I want the pressure at which RbCl (rock salt) has a minimum direct gap of 5.226 eV, to within 0.020 eV. To find it, I run AM05+SOC calculations in Elk 10.4.9. Before these calculations, I relaxed the crystal structures with PBEsol. I can only carry out calculations at 0, 0.5, 1 and 2 GPa and at no other setting.

At 2 GPa I obtain 5.374 eV. Starting from the extreme setting gave a value that is too high, so I move inward to 0.5 GPa. The result is 5.160 eV.

From the last two points, a straight line gives roughly 0.96 GPa. The closest setting I can use is 1 GPa, and it gives 5.239 eV. I am now within the tolerance of the target and stop after three runs.